Calculations with r2SCAN in VASP tell us at which share of S replaced by Se the band gap of Na2S3 (Cmc2_1) equals 1.524 eV within 0.030 eV. Only the settings 0, 16.7, 66.7, 83.3 and 100 % are available for a run, and the search stays within them.

The search begins at 100 %, which gives 0.825 eV. The search starts at the end of the available range, but the value there is too low. As a result, every remaining candidate lies on one side, and 83.3 % comes next. It yields 0.916 eV. The value moves toward the target without reaching it. A run further on, at 66.7 %, returns 1.013 eV. The direction is right, the step too small. At 16.7 %, further along, we obtain 1.325 eV. Still not far enough, so the search moves further to 0 %, which gives 1.509 eV. This meets the target of 1.524 eV within the tolerance, after five runs in total.

The table lists each of these runs in turn, from first to last.

| share replaced (%) | band gap (eV) |
|---|---|
| 100 | 0.825 |
| 83.3 | 0.916 |
| 66.7 | 1.013 |
| 16.7 | 1.325 |
| 0 | 1.509 |